Using rev-vdW-DF2 in VASP, we work through 16 crystals of space group P3m1, one at a time, in search of a volume per atom of 27.11 Å³ within 0.60 Å³.

We start from the known mean atomic mass of the candidates, listed below.

```
candidate    mean atomic mass (u)
Sn2Te3Se                      117
Lu2Au2GeSn                    156
TiVSnSe6                       77
ZrReSnSe6                      97
Co2SeS                         57
GaIn3Te2Se2                   103
MoSnTe3Se                     113
Ge2Pb5C3                      122
PtSi2SnC2                      66
V2Mo2Te5Se3                    97
SnSeS                          77
Nb4Te7S                       108
Sn2TeSe3                      100
ReMoSn2Se8                     96
NbPtSe2S2                      85
TiSO                           32
```

Among crystals of space group P3m1, a higher mean atomic mass mostly goes with a larger volume per atom, according to earlier results. The search uses this to pick the next candidate.

The search starts at Sn2Te3Se, whose volume per atom is 30.59 Å³.

To bring the result down, we take a crystal with a lower mean atomic mass, namely ZrReSnSe6 at 97 u. Its result is 23.79 Å³.

A straight line through the last two results puts the target at a mean atomic mass of about 107 u. Of the remaining candidates, Nb4Te7S comes closest, with 108 u, and gives 25.24 Å³.

Since the result is too low, the next candidate has a higher mean atomic mass. We choose MoSnTe3Se (113 u) and obtain 27.15 Å³.

The value lies within the tolerance, so this is the crystal in question and no further candidates need checking.